The task was to find the share of Ge replaced by Sb that brought the lattice parameter a of GeSn (wurtzite) to 4.335 Å, within 0.004 Å. Each run was a MACE-MPA-0 calculation done in MACE. We could only run calculations at 0, 5.56, 12.5 and 25 %, so we limited the search to these settings.

Our first run was at 12.5 %. It gave 4.362 Å. The value was above the target, but a single run did not show the direction to move in. We tried 25 % next and got 4.391 Å. We drew a straight line through the last two results. It crossed the target at about 0.9 %, so we ran the nearest available setting, 0 %, and got 4.313 Å. The last two runs defined a straight line, which met the target at about 7.1 %. We chose 5.56 % as the nearest setting, and it gave 4.333 Å. That result fell within the tolerance of the target, and we ended the search after four runs.